## Matching the Debye temperature to a target across crystals that contain copper

Among 10 crystals that contain copper, which reaches a Debye temperature of 145 K to within 10 K? UPET 0.3.1 calculations with PET-OMat-S, one candidate at a time, will tell. Table: volume per atom of each candidate, from earlier calculations.

```
candidate  structure  volume per atom (Å³)
CoNiCu2        I-4m2                  11.3
Mg2CdCuO4         Pm                  13.2
CuAg2Sn         Pmm2                  17.9
Ga2Cu3Ag        P3m1                  14.5
Al2CoCu       I4/mmm                  12.4
Cu3SbTe4        Pmm2                  28.6
CrCuAsBr         R3m                  20.7
Cu2GeSe2S     Cmc2_1                  21.0
Zr2CuPt       P4/mmm                  18.1
Cu2TeSe        P-6m2                  19.0
```

Among crystals that contain copper, a larger volume per atom has mostly gone with a lower Debye temperature in earlier results, and the search uses this.

We start with CuAg2Sn and obtain 186 K. Since that is too high, CrCuAsBr, with a larger volume per atom of 20.7 Å³, is next. Result: 218 K. The result for CrCuAsBr moved away from the target, against the rule of thumb, so the volume per atom is not all that matters. Since that is too high, Cu2GeSe2S, with a larger volume per atom of 21.0 Å³, is next. Result: 275 K. Against the rule of thumb, the value for Cu2GeSe2S is further from the target. The volume per atom is clearly not the whole story. Since that is too high, Cu3SbTe4, with a larger volume per atom of 28.6 Å³, is next. Result: 137 K. It meets the target 145 K, and the search ends with this crystal.